Search among films that contain tin for a chosen electron affinity

This entry searches 10 films that contain tin for an electron affinity of 4.1 eV, within 0.1 eV. Each candidate is calculated in turn with TPSS in VASP. All calculations start from structures that had been relaxed with PBEsol. Earlier calculations provide these values of the band gap:

<table>
<tr><th>candidate</th><th>crystal structure</th><th>film</th><th>band gap (eV)</th></tr>
<tr><td>Mg2SiSnN4(100)</td><td>I-4</td><td>11.8 Å</td><td>0.213</td></tr>
<tr><td>GeSnO4(100)</td><td>Cmmm</td><td>12.9 Å</td><td>0.920</td></tr>
<tr><td>BaSnS2(010)</td><td>–</td><td>12 Å, Ba at the surface</td><td>1.907</td></tr>
<tr><td>Ge4SnTe4Se(11-20)</td><td>R3m</td><td>4.2 Å</td><td>0.627</td></tr>
<tr><td>GeSnTeSe(110)</td><td>P4mm</td><td>11.8 Å</td><td>0.647</td></tr>
<tr><td>SnPbSeS(11-20)</td><td>R3m</td><td>8.4 Å</td><td>1.009</td></tr>
<tr><td>Ba2SnO4(001)</td><td>–</td><td>13 Å, Ba at the surface</td><td>2.619</td></tr>
<tr><td>SnSiO4(010)</td><td>Cmmm</td><td>16.1 Å</td><td>1.621</td></tr>
<tr><td>BaSnPbO4(001)</td><td>–</td><td>13 Å, Pb at the surface</td><td>2.433</td></tr>
<tr><td>BaSn2PbS4(010)</td><td>–</td><td>12 Å, Pb at the surface</td><td>1.876</td></tr>
</table>

Within films that contain tin, the electron affinity is mostly smaller where the band gap is larger. Earlier results show this trend. It guides which candidate comes next.

Starting with SnSiO4(010) gives 5.5 eV. Above the target. The search turns to Ba2SnO4(001), whose band gap is 2.619 eV, a larger value. Its result is 1.1 eV. By a straight line through the last two results, the target lies at a band gap of about 1.939 eV. Among those not yet calculated, BaSnS2(010) is closest, with 1.907 eV. Its result is 1.8 eV. This is too low. A crystal with a smaller band gap is next: BaSn2PbS4(010), with 1.876 eV. It gives 3.0 eV. Search closed without a match after four runs. The results so far and the search rule put the wanted band gap between 1.621 eV and 1.876 eV. No untried candidate has a band gap in that interval. The closest result was that of BaSn2PbS4(010), at 3.0 eV.